### Finding the shear strain between [1-100] and [0001] that gives TiFeO3 (R-3) its target mean nearest-neighbour distance

Goal: find the shear strain between [1-100] and [0001] at which the mean nearest-neighbour distance of TiFeO3 (R-3) reaches 1.9118 Å, within 0.0005 Å. We run PBEsol calculations in VASP. The setup allows runs at 0, +2.25, +4.5 and +6.75 % and at no other settings.

We start at +4.5 % and get 1.9147 Å. Above target, direction unknown. Second run at +6.75 %: 1.9120 Å. This is within the tolerance, so the search stops here.